### Finding a set work function among films with (010) faces that contain germanium

Among 10 films with (010) faces that contain germanium, which one has a work function of 4.29 eV, within 0.05 eV? PBE calculations in Quantum ESPRESSO are run for one candidate at a time. The table below gives the mean nearest-neighbour distance of every candidate. These values come from earlier calculations.

```
candidate       crystal structure    film  mean nearest-neighbour distance (Å)
RbRu2Ge2(010)                Fddd  10.6 Å                                 2.59
ZrGe(010)                    Pnma   7.9 Å                                 2.66
TiSiGe(010)                  Imm2   7.0 Å                                 2.66
Pd2Pt4Ge3(010)               Amm2  11.5 Å                                 2.50
PtIrGe2(010)               Pmc2_1  12.5 Å                                 2.46
W3SiGe5(010)                 Fmm2  14.1 Å                                 2.60
CoNiSiGe(010)              Pmc2_1   5.9 Å                                 2.27
Pd2SiGe(010)               Pmn2_1  11.6 Å                                 2.49
GeSn(010)                    Fmmm  10.9 Å                                 2.75
W2Si3Ge(010)                 Amm2   6.9 Å                                 2.54
```

For films with (010) faces that contain germanium, earlier results indicate that the work function is mostly smaller where the mean nearest-neighbour distance is larger. The search uses this to decide which candidate to try.

W3SiGe5(010) is calculated first. It gives 4.36 eV. This is too high. The next candidate is TiSiGe(010), whose mean nearest-neighbour distance is larger, at 2.66 Å. It gives 4.27 eV. This crystal meets the target. Done.